### CoIrMo2 (P3m1): solving for the biaxial strain in the (0001) plane that yields a given density

The question here is at which biaxial strain in the (0001) plane the density of CoIrMo2 (P3m1) reaches 12.75 g/cm³, within 0.01 g/cm³. We answer it with PET-OMat-S calculations in UPET. The settings available for a run are -0.5, 0, +0.5 and +1 %, and nothing in between.

Our first setting is 0 %, which gives 12.83 g/cm³. Running +0.5 % next gives 12.75 g/cm³. This setting was chosen because the value was too high and stretching a crystal usually lowers its density. The result falls within the tolerance, which completes the search.